We looked for the pressure at which the effective electron mass of NaAuC2N2 (R-3) comes to 0.055 mₑ, give or take 0.008 mₑ. All runs were done with r2SCAN+rVV10 in VASP 6.6.1. Runs exist for 0, 2.5, 5 and 7.5 GPa and for no other settings.

We start at 0 GPa, which gives 0.224 mₑ.

An extreme setting was tried first. The value there is too high. Only one direction is left open. Setting 5 GPa is run next. It yields 0.095 mₑ.

A linear estimate from the last two runs points to about 6.6 GPa. We use 7.5 GPa, the closest setting available, and get 0.059 mₑ.

This lands within the tolerance around the target of 0.055 mₑ, so no further runs are needed.

The table below lists every run from the text above, from first to last.

```
pressure (GPa)  electron mass (mₑ)
0                            0.224
5                            0.095
7.5                          0.059
```